The aim here is to find the biaxial strain in the (0001) plane at which the mean nearest-neighbour distance of Ga5In2P7 (R3m) equals 2.3972 Å to within 0.0008 Å. The calculations use PET-OMat-S as implemented in UPET. Calculations are available only at -1.5, -0.75, 0, +0.75 and +1.5 %.

The first run, at 0 %, gives 2.4037 Å. So far the value is too high. It is known that stretching a crystal usually moves its atoms apart. The next run accordingly used −0.75 % and obtained 2.3997 Å. A straight line through the previous two results crosses the target at about −1.22 %. Taking the nearest available setting, −1.5 %, yields 2.3958 Å. No available setting meets the tolerance. The results for −1.5 % and −0.75 %, which are neighbours, bracket the target of 2.3972 Å without reaching it. Of the two, −1.5 % comes closest at 2.3958 Å. Linear interpolation places the target at about −1.23 %.

For reference, the runs described above are listed below in the sequence in which they were made.

| strain (%) | mean nearest-neighbour distance (Å) |
|---|---|
| 0 | 2.4037 |
| −0.75 | 2.3997 |
| −1.5 | 2.3958 |